# Search among films that contain titanium for a target density of states near the Fermi level

The search covers 14 films that contain titanium, with a target density of states near the Fermi level of 0.552 states/eV per atom and a tolerance of 0.030 states/eV per atom. Calculations are made with PBEsol in Quantum ESPRESSO, one candidate at a time.

The mean nearest-neighbour distance of each candidate is known from earlier calculations and is listed below.

\begin{tabular}{lrrr}
\hline
candidate & crystal structure & film & mean nearest-neighbour distance (Å) \\
\hline
TiAl3(100) & I4/mmm & 3.8 Å & 2.6839 \\
TiGe2(001) & Fddd & 10.9 Å & 2.6096 \\
Ti3Se2O4(110) & – & 8 Å, Se at the surface & 1.9930 \\
TiCu2AgW(110) & I4mm & 3.8 Å & 2.5290 \\
TiMo2(010) & P2\_1/m & 4.4 Å & 2.5074 \\
TiMoSi2(010) & P2\_1/m & 8.0 Å & 2.4589 \\
TiNbRu2(110) & P4/mmm & 6.5 Å & 2.6218 \\
TiVS2(010) & – & 12 Å, Ti at the surface & 2.3195 \\
Ti4AlCoN2(11-20) & P-6m2 & 5.9 Å & 2.1104 \\
Ti2CN(10-10) & R-3m & 4.3 Å & 1.9621 \\
Ti2Pd(100) & I4/mmm & 4.6 Å & 2.6740 \\
Ti2O(10-10) & CdI2 type & 15.3 Å & 2.0718 \\
TiCd(100) & P4/nmm & 8.6 Å & 2.7593 \\
Ti2NbN3(001) & I4/mmm & 6.4 Å & 2.0734 \\
\hline
\end{tabular}

In choosing among the candidates, use is made of the observation that, for films that contain titanium, a larger mean nearest-neighbour distance mostly goes with a higher density of states near the Fermi level.

A density of states near the Fermi level of 0.655 states/eV per atom is obtained for Ti3Se2O4(110), the first candidate.

Since the value is too high, Ti2CN(10-10) is calculated next for its smaller mean nearest-neighbour distance of 1.9621 Å. The result is 0.564 states/eV per atom.

This matches 0.552 states/eV per atom within the tolerance, so the search is concluded with this crystal.